Finding the pressure that gives HfTi2TaSi4 (Pmmm) a chosen lattice parameter a

Task: find the pressure at which HfTi2TaSi4 (Pmmm) has a lattice parameter a of 3.5589 Å, give or take 0.0050 Å. Each run uses r2SCAN in VASP 6.6.1. We can only run the calculations at 0, 4, 8, 12 and 16 GPa.

To begin, we take 0 GPa. This yields 3.6505 Å.

So far the value is too high. Since pressure usually shortens the lattice parameters, the search moves to 4 GPa. The result is 3.6218 Å.

A linear estimate from the last two points puts the target near 12.8 GPa. We run at 12 GPa, the closest setting on offer, and get 3.5747 Å.

From the last two runs, a linear estimate gives roughly 14.7 GPa. The closest setting we can use is 16 GPa. There the value is 3.5556 Å.

This meets the target of 3.5589 Å. We stop here.

The following table gathers the runs just described. The order is that in which they were made.

```
pressure (GPa)   a (Å)
0               3.6505
4               3.6218
12              3.5747
16              3.5556
```